Which strain along [001] under uniaxial stress gives Nb2WMoS8 (Cm) the density we want

Take Nb2WMoS8 (Cm). Which strain along [001] under uniaxial stress gives it a density of 5.85 g/cm³, to within 0.01 g/cm³? We'll find out by running LDA in SIESTA 5.4.2. Runs are possible at -4.5, -3, -1.5 and 0 %. That's the full list.

Let's begin at 0 %. We get 5.69 g/cm³.

Our value is too low. Because stretching a crystal usually lowers its density, the next step is −1.5 %. It gives 5.75 g/cm³.

Put a straight line through those two points. The target sits at roughly −4.0 %. We run −4.5 %, the nearest setting, and get 5.86 g/cm³.

That is within the tolerance. We stop here.